**Searching among crystals of space group C2/m for a given band gap**

The search concerns 11 crystals of space group C2/m, and the goal is a band gap of 0.53 eV, within 0.10 eV. With mBJ in VASP 6.6.1, the candidates are calculated one at a time. Before these calculations, all structures were relaxed with r2SCAN.

Each candidate's mean atomic mass is known beforehand and appears in the table below.

```
candidate    mean atomic mass (u)
Mg3CdS4                      39.2
Y3Ga4N7                      46.0
Pb4Te3S                     155.5
Y3In4N7                      58.9
ZrGe3O8                      36.4
Ca10ZnCdO12                  32.1
Sn5PbTe6                    130.5
SrTl2PbI6                   146.5
NbNO                         41.0
Y3Al4N7                      33.8
Sn2Pb3S5                    101.9
```

Among crystals of space group C2/m, a higher mean atomic mass has mostly gone together with a smaller band gap in earlier results, and the search makes use of this.

Calculated first, Y3In4N7 has a band gap of 2.19 eV.

This is too high, so a crystal with a higher mean atomic mass comes next: Sn5PbTe6, with 130.5 u. It gives 0.39 eV.

This is too low, so a crystal with a lower mean atomic mass comes next: Sn2Pb3S5, with 101.9 u. It gives 0.58 eV.

That matches the target of 0.53 eV within the tolerance, so this is the crystal that was looked for.